The question was which of 8 crystals that contain nitrogen has a density of 7.0 g/cm³, within 0.3 g/cm³. We calculated the density for one candidate at a time with MACE-MPA-0 in MACE 0.3.16.

Each candidate's mean atomic mass was available before the search:

```
candidate,structure,mean atomic mass (u)
Zr4Hf2C3N3,C2/m,66.66
AlGaInSbN2,Cm,60.22
Zr2Hf2TaNbN6,Amm2,74.78
HfW4CN4,R3m,98.19
Zr3N2,R-3c,60.34
HfWN2,P-6,97.59
GaInN2,Pmn2_1,53.14
Hf4MoN5,R-3m,87.99
```

Among crystals that contain nitrogen, a higher mean atomic mass had mostly gone with a higher density in earlier results, and we chose candidates accordingly.

1. The first candidate was Hf4MoN5, and its density came out as 12.7 g/cm³.
2. Too high. The next candidate, AlGaInSbN2, had a lower mean atomic mass of 60.22 u and came out at 5.6 g/cm³.
3. Joining the last two results by a straight line gave a mean atomic mass of about 65.70 u. We took Zr4Hf2C3N3, the nearest remaining candidate at 66.66 u, and got 8.8 g/cm³.
4. Following a straight line through the last two points, we aimed for a mean atomic mass of about 63.04 u. The nearest remaining crystal, Zr3N2 at 60.34 u, gave 6.9 g/cm³.

The result was within the tolerance, and the search ended with this crystal.